### SiO2 (C2/c): setting the maximum zone-centre phonon frequency without LO shift by means of the biaxial strain in the (001) plane

Which biaxial strain in the (001) plane brings the maximum zone-centre phonon frequency without LO shift of SiO2 (C2/c) to 649.9 cm⁻¹, within 4.0 cm⁻¹, was established by successive Vashishta calculations with LAMMPS. Calculations are available only at -4.5, -3, -1.5 and 0 %, so the search is confined to these settings.

A first run at 0 % produces 563.9 cm⁻¹.
With the first run placed at one end of the range of settings and its result too low, the remaining candidates all lay on one side, and the following run, at −3 %, gave 603.4 cm⁻¹.
Continuing in the same direction, the calculation at −4.5 % gives 649.7 cm⁻¹.
This lies within the tolerance, and the search ended there.